## Search over biaxial strain in the (001) plane for a chosen mean nearest-neighbour distance of TaNb2VO8 (Cmm2)

Calculations with PBEsol in VASP 6.6.1 are used to find the biaxial strain in the (001) plane at which TaNb2VO8 (Cmm2) has a mean nearest-neighbour distance of 1.989 Å, within 0.001 Å. Runs are available only at the following settings: -1.5, -1, -0.5 and 0 %.

The search starts at 0 %, where the result is 1.995 Å. The result is too high, and because stretching a crystal usually moves its atoms apart, the search moves to −1 %. This run gives 1.985 Å.

Drawing a straight line through the last two results puts the target near −0.60 %. The next run uses −0.5 % and gives 1.989 Å. This is within the tolerance of the target, and the search ends after three runs.